We wanted to find the biaxial strain in its plane at which the minimum direct gap of WSeS (single layer) came to 1.869 eV, within 0.030 eV, and answered this with GFN1-xTB calculations in tblite 0.8.0. Only -1, 0, +1 and +2 % were open to calculation, so the answer had to be chosen from among these values.

At 0 %, the first calculation gave 2.102 eV. The value was too high. Since one run could not tell us the direction, we tried +2 % next and obtained 1.792 eV. The results at 0 % and +2 % enclosed the target, so +1 % was chosen next. This gave 1.941 eV. No setting met the target. The results for +1 % and +2 %, two neighbouring settings, bracketed 1.869 eV, but both lay outside the tolerance. The nearest was +1 % at 1.941 eV, and linear interpolation between them put the target at roughly +1.5 %.